# Selecting barium-doped crystals by their change in volume per atom: a worked example

This search goes through 13 barium-doped crystals to find one with a change in volume per atom of 10.605 %, within 0.200 %. Candidates are calculated one by one with PBEsol, using GPAW. The table below lists the distance to the site's neighbours for each candidate. These values come from earlier calculations.

| candidate | crystal structure | defect | mean distance to neighbours (Å) |
|---|---|---|---|
| K3LiGe4 | Pnma | Ba-doped, cell of 32 atoms | 3.827 |
| KLaO2 | R-3m | Ba-doped, cell of 28 atoms | 2.640 |
| KMgP | P4/nmm | Ba-doped, cell of 24 atoms | 3.545 |
| RbI | CsCl type | Ba-doped, cell of 32 atoms | 3.644 |
| K4ZnP2 | R-3m | Ba-doped, cell of 28 atoms | 3.635 |
| KLiTe | P4/nmm | Ba-doped, cell of 24 atoms | 3.519 |
| K2NaCl3 | P-3m1 | Ba-doped, cell of 24 atoms | 3.060 |
| RbMgH3 | cubic perovskite | Ba-doped, cell of 40 atoms | 2.784 |
| La2CuSi3 | P-6m2 | Ba-doped, cell of 24 atoms | 3.268 |
| KMgH3 | cubic perovskite | Ba-doped, cell of 40 atoms | 2.756 |
| K3ZnH5 | I4/mcm | Ba-doped, cell of 36 atoms | 2.890 |
| SrPd2Ge2 | I4/mmm | Ba-doped, cell of 25 atoms | 3.441 |
| NaF | rock salt | Ba-doped, cell of 32 atoms | 2.525 |

The choice is guided by earlier results for barium-doped crystals. In these, the crystals with a larger distance to the site's neighbours mostly have a smaller change in volume per atom.

The first candidate is Ba-doped K3LiGe4. Its change in volume per atom comes out as -0.883 %. This is too low, so the next candidate should have a smaller distance to the site's neighbours. We take Ba-doped NaF, whose distance to the site's neighbours is 2.525 Å. It gives 10.678 %. No further crystals need to be checked, because this result is within the tolerance. This crystal is the one that was looked for.